At which biaxial strain in the (0001) plane does Al3GaO6 (R-3) reach a birefringence of 0.012, to within 0.002? This is settled by PBEsol calculations run in VASP 6.6.1. Of all possible settings, only -2, -1, 0, +1 and +2 % can be used in a run.

Run 1, at 0 %, comes out at 0.020. The value lies above the target. Since one run cannot tell which direction helps, a second is made at -1 %, with 0.029.

Fitting a straight line to the last pair of runs points to about +0.9 %. At +1 %, the nearest setting on offer, the result is 0.012. Close enough to 0.012. Done after three runs.